Crystals of space group P-6m2 that contain bismuth: identification of a crystal with a specified Young's modulus

Which of 12 crystals of space group P-6m2 that contain bismuth has a Young's modulus of 39 GPa, within 3 GPa? The Young's modulus is calculated with PET-MAD-S 1.6 in UPET 0.3.1, one candidate at a time. Values of formation energy for the candidates are known from earlier calculations and are given in the following table.

| candidate | formation energy (eV/atom) |
|---|---|
| K6BiSb | -0.555 |
| Na6BiP | -0.463 |
| Ca2Y2Bi2C | -0.516 |
| CuPd2Bi | 0.004 |
| BaLiBi | -0.987 |
| K2ZnCdBi2 | -0.387 |
| Ba2Ag2BiAs | -0.859 |
| Y2BiP3 | -0.999 |
| Sr2Ag2BiAs | -0.791 |
| Ti4AlBiC2 | -0.714 |
| Na6BiAs | -0.516 |
| Ag2SnBi | 0.202 |

For crystals of space group P-6m2 that contain bismuth, a higher formation energy has mostly been found together with a lower Young's modulus in earlier results. The next candidate was selected on this basis.

Ca2Y2Bi2C is calculated first: 61 GPa. The value exceeds the target. A higher formation energy is chosen, that of K2ZnCdBi2 (-0.387 eV/atom), giving 38 GPa. The crystal sought is therefore this one. No further candidates were examined.